## Locating a chosen maximum zone-centre phonon frequency without LO shift among crystals that contain tin

The search concerns 10 crystals that contain tin, and the goal is a maximum zone-centre phonon frequency without LO shift of 760.2 cm⁻¹, within 20.0 cm⁻¹. With MACE-MPA-0 in MACE, the candidates are calculated one at a time. As a starting point, the bulk modulus of each candidate is taken from earlier calculations and shown in the table.

<table>
<tr><th>candidate</th><th>structure</th><th>bulk modulus (GPa)</th></tr>
<tr><td>Na2SrSnO4</td><td>P-6m2</td><td>62</td></tr>
<tr><td>Sr2NbSnO6</td><td>P4/m</td><td>125</td></tr>
<tr><td>TiSnS2O2</td><td>Cmmm</td><td>84</td></tr>
<tr><td>Cs2SnI6</td><td>Fm-3m</td><td>9</td></tr>
<tr><td>Ag3Au3Sn2</td><td>Amm2</td><td>76</td></tr>
<tr><td>Si4Ge7Sn3</td><td>R3m</td><td>64</td></tr>
<tr><td>Ga4SnO8</td><td>C2/m</td><td>137</td></tr>
<tr><td>LiSn2BiO6</td><td>P4/mmm</td><td>150</td></tr>
<tr><td>GeSn</td><td>zinc blende</td><td>52</td></tr>
<tr><td>Ba3ZrSn2O9</td><td>P-3m1</td><td>136</td></tr>
</table>

In the search that follows, one guide is the trend seen earlier for crystals that contain tin: where the bulk modulus is higher, the maximum zone-centre phonon frequency without LO shift is mostly higher as well. For Ag3Au3Sn2, the first candidate, the calculation gives 125.0 cm⁻¹. This is too low, so a crystal with a higher bulk modulus comes next: LiSn2BiO6, with 150 GPa. It gives 748.6 cm⁻¹. Here the target of 760.2 cm⁻¹ is met, and the crystal in question has been found after two runs.